Calculations with PBEsol in ABINIT are used to find out at which pressure the mean nearest-neighbour distance of Na2S (antifluorite) equals 2.7401 Å, to within 0.0070 Å. The set of settings for which runs can be carried out is fixed to 0, 1.5, 3 and 6 GPa.

The first run, at 0 GPa, gives 2.8220 Å.

The current result is too high. Since pressure usually brings the atoms closer together, the next setting is chosen on the side that corrects this, which is 1.5 GPa. It gives 2.7801 Å.

A straight line through the last two runs reaches the target at about 2.9 GPa. The nearest available setting is 3 GPa, which gives 2.7445 Å.

With this result inside the tolerance, the workflow stops, having used three runs in total.

Here is the complete set of runs from this workflow, arranged by the order of execution.

\begin{tabular}{lr}
\hline
pressure (GPa) & mean nearest-neighbour distance (Å) \\
\hline
0 & 2.8220 \\
1.5 & 2.7801 \\
3 & 2.7445 \\
\hline
\end{tabular}